## Choice of share of Si replaced by Ge for a required volume per atom in Si (diamond)

Task: find the share of Si replaced by Ge at which the volume per atom of Si (diamond) reaches 21.816 Å³, within 0.300 Å³. Calculations use PBE in CP2K. The calculations cover 0, 25, 62.5, 87.5 and 100 %. No other settings are available.

Run 1 at 25 % gives 21.200 Å³. Too low, and one point cannot show the trend. Second run at 0 %: 20.386 Å³. The result moved away from the target. Next run is on the opposite side: 87.5 %. It gives 23.631 Å³. The results at 25 % and 87.5 % bracket the target. We run at 62.5 %. Result: 22.566 Å³. No setting meets the tolerance. The target 21.816 Å³ lies between the results for 25 % and 62.5 %, two neighbouring settings. Neither is close enough. The nearest is 25 %, with 21.200 Å³. A straight line between the two results reaches the target at about 42 %.